The question considered here is which of 11 films that contain oxygen has a work function of 3.29 eV, within 0.08 eV. The work function is calculated for one candidate at a time with r2SCAN+rVV10 in the unnamed plane-wave code.

For each of the candidates, the mean nearest-neighbour distance is already known from previous calculations and is shown below.

| candidate | crystal structure | film | mean nearest-neighbour distance (Å) |
|---|---|---|---|
| MoGeO2(11-20) | R-3m | 4.2 Å | 2.05 |
| LiNiSO(11-20) | P3m1 | 4.5 Å | 1.97 |
| LiGaCo2O4(010) | C2/m | 5.7 Å | 1.88 |
| Sr2Ca2BiSbO(100) | I4mm | 7.1 Å | 2.73 |
| BaSrCa2Sb2O(100) | I4mm | 7.2 Å | 2.76 |
| LiOsO3(11-20) | R-3c | 7.6 Å | 1.85 |
| Ag2O(10-11) | CdI2 type | 12.1 Å | 2.26 |
| Ca4As2O(100) | I4/mmm | 6.7 Å | 2.55 |
| Ru3W3S2O10(100) | – | 10 Å, S at the surface | 1.97 |
| HfO2(110) | P4_2/mnm | 3.5 Å | 2.04 |
| SbO2(001) | C2/c | 11.8 Å | 1.96 |

The selection is guided by a trend found earlier for films that contain oxygen: those with a larger mean nearest-neighbour distance tend to have a smaller work function.

Starting with HfO2(110), one obtains a work function of 5.95 eV. As the result exceeds the target, the next candidate should have a larger mean nearest-neighbour distance. BaSrCa2Sb2O(100), with 2.76 Å, gives 3.25 eV. This value agrees with the target of 3.29 eV within the tolerance, so this crystal is the one sought.